**The mean nearest-neighbour distance of WTe2 (single layer) and the biaxial strain in its plane needed to reach a given value**

Using PBEsol in VASP, we search for the biaxial strain in its plane at which the mean nearest-neighbour distance of WTe2 (single layer) equals 2.723 Å to within 0.001 Å. We should keep in mind that runs are possible only at -0.8, 0, +0.8 and +1.6 %.

At 0 %, the first calculation gives a value of 2.713 Å.

We know that stretching a crystal usually moves its atoms apart. With the current value too low, this points us toward +1.6 %, and the run there gives 2.722 Å.

That falls within the tolerance, so no further runs are needed, and the search is complete after two runs.